## Tuning the band gap of Cu2ZnSnS4 (I-4) by pressure

Task: find the pressure at which the band gap of Cu2ZnSnS4 (I-4) reaches 0.27 eV, within 0.03 eV. Calculations with PBEsol in the unnamed plane-wave code answer this. Calculations can be set up at 0, 0.9, 2.1, 4.5, 9, 15 and 22.5 GPa and at no other settings.

At 0 GPa, the result is 0.11 eV. The opening run at the end of the available range fell short of the target. With one side excluded, 0.9 GPa is tried next. It gives 0.14 eV.

A straight-line estimate gives about 4.80 GPa. The nearest setting, 4.5 GPa, yields 0.25 eV. With this result inside the tolerance, the search ends. It took three runs.